Matching a chosen Fermi velocity among crystals of space group I-4m2: a worked exercise

We are given 9 crystals of space group I-4m2. We look for one whose Fermi velocity equals 2.10 ×10⁵ m/s to within 0.20 ×10⁵ m/s. Each candidate is calculated separately with LDA in SIESTA. All crystal structures had been optimized with PBEsol before the calculations. For all candidates, the mean atomic mass is known in advance. The values are as follows.

| candidate | mean atomic mass (u) |
|---|---|
| PdPtSi | 110 |
| AlCoCuIr | 85 |
| NiPtSi | 94 |
| AlCoNiCu | 52 |
| PtSiGe | 99 |
| GaSb | 96 |
| Ni2AuPd | 105 |
| AlCoCuRu | 63 |
| Ni2PdPt | 105 |

For crystals of space group I-4m2, earlier results link the mean atomic mass to the Fermi velocity. A higher mean atomic mass mostly comes with a higher Fermi velocity. The search follows this trend. We start with PdPtSi. The calculation gives 6.98 ×10⁵ m/s. That value is too high. A lower mean atomic mass should help, so we try NiPtSi (94 u). The result is 5.74 ×10⁵ m/s. The result exceeds the target. The next candidate should have a lower mean atomic mass. We take AlCoCuIr, whose mean atomic mass is 85 u, and obtain 2.32 ×10⁵ m/s. Too high. Next comes AlCoCuRu, with a lower mean atomic mass of 63 u. It yields 2.06 ×10⁵ m/s. That is close enough to 2.10 ×10⁵ m/s. This crystal is our answer.